The aim here is to find the share of Cu replaced by Zn at which CaCu5 (P6/mmm) has a mean nearest-neighbour distance of 2.60 Å, to within 0.01 Å. The runs were done with PBEsol in VASP. Calculations are available only at the following settings: 0, 20, 60, 80 and 100 %.

At 80 %, the starting point, the result is 2.62 Å.

That is too high, and one run alone does not show which way to move, so a second run was made at 20 %. It gives 2.55 Å.

A straight line through the last two runs reaches the target at about 63 %. The nearest available setting is 60 %, which gives 2.60 Å.

That meets the target within the tolerance, which ends the search after three runs.